To find the pressure that gives PbF2 (fluorite) a Poisson's ratio of 0.447 (within 0.005), I ran Quantum ESPRESSO with PBEsol at several settings. We can only run it at 0, 5, 10, 15 and 20 GPa.

The starting point was 0 GPa, which gave 0.357. The value from the first run was too low, and that run already used an extreme setting. So the search can only go one way. 10 GPa comes next and gives 0.413. A straight line through the last two runs reaches the target at about 16.1 GPa. The nearest available setting is 15 GPa. It gave 0.433. A linear estimate from the last two runs puts the target near 18.5 GPa. I used 20 GPa, the closest setting available. The result was 0.450. This lies within the tolerance of the target. The search took four runs.